**Which of the crystals that contain indium has the wanted band gap**

Among 9 crystals that contain indium, one with a band gap of 3.9 eV is wanted. Results within 0.2 eV count as a match. The band gap comes from HSE06 calculations in the unnamed code, done for one candidate after another. The structures used here come from an earlier relaxation with PBE. The following table gives the mean atomic mass of each candidate, which is already known.

| candidate | structure | mean atomic mass (u) |
|---|---|---|
| AlIn2N3 | P6_3mc | 50 |
| Zn2InCuSe4 | I-42m | 78 |
| GaIn2Te2S2 | Pm | 88 |
| InCuSe2 | I-42d | 84 |
| In6As | R-3m | 109 |
| InAs | wurtzite | 95 |
| Al2In6PN7 | Cm | 54 |
| Al3InO6 | R-3 | 29 |
| GaInAsN | R3m | 68 |

We use a trend to guide the search. For crystals that contain indium, earlier results link a higher mean atomic mass to a smaller band gap in most cases. The first crystal to be calculated is GaInAsN. It gives 0.0 eV. The result falls short of the target. The next crystal needs a lower mean atomic mass. Al3InO6 fits this with 29 u. Its result is 5.2 eV. The value lies above the target. A crystal with a higher mean atomic mass is therefore next. This is AlIn2N3, at 50 u. The result is 1.4 eV. After three runs, no matching crystal was found. The search rule and the earlier results set the expected mean atomic mass between 29 u and 50 u. However, no untried candidate has a mean atomic mass in this interval. The nearest result belongs to Al3InO6, with a value of 5.2 eV.